We seek the strain along [110] under uniaxial stress at which BP (zinc blende) has a band gap of 1.12 eV, within 0.01 eV. The answer comes from PBEsol calculations in VASP 6.6.1. We can compute results at -1.5, -1, -0.5 and 0 %, and at no other setting.

The first run, at −1.5 %, gives 0.93 eV.

The search started from an extreme setting. That run gave a value that was too low. All remaining settings therefore lie on one side. The next choice was −0.5 %, which gave 1.05 eV.

Drawing a straight line through the last two results gives about +0.08 %. The run at 0 %, the nearest setting, yields 1.11 eV.

This meets the target of 1.12 eV within the tolerance. The search ends after three runs.